### Selecting from films with (110) faces that contain sulfur by electron affinity

The target is an electron affinity of 4.491 eV, with a tolerance of 0.070 eV. We compute candidates from 8 films with (110) faces that contain sulfur one after the other, using PBEsol in GPAW 26.7.0. The structures come from a prior relaxation with PBE. We take the band gap of each candidate from earlier calculations and collect it in the table below.

\begin{tabular}{lrrr}
\hline
candidate & crystal structure & film & band gap (eV) \\
\hline
CuInS2(110) & I-42d & 9.9 Å & 0.6 \\
Cd2TeS(110) & – & 9 Å, S at the surface & 0.9 \\
HfSnS4(110) & Imma & 10.4 Å & 1.0 \\
Ba2S3(110) & I4\_1md & 6.5 Å & 1.7 \\
PbS(110) & rock salt & 8.5 Å & 1.3 \\
TiSnS4(110) & Imma & 10.2 Å & 0.8 \\
SiS2(110) & I-42d & 6.0 Å & 2.2 \\
Pb3SeS2(110) & I4/mmm & 12.2 Å & 1.1 \\
\hline
\end{tabular}

Among films with (110) faces that contain sulfur, a larger band gap has mostly gone together with a smaller electron affinity in earlier results, and the search makes use of this.

The first candidate is Ba2S3(110), and its electron affinity comes out as 2.364 eV.

The result lies below the target. We move to a smaller band gap and choose CuInS2(110) (0.6 eV), which yields 4.421 eV.

The value meets the target of 4.491 eV within the tolerance, so this crystal is the one we want.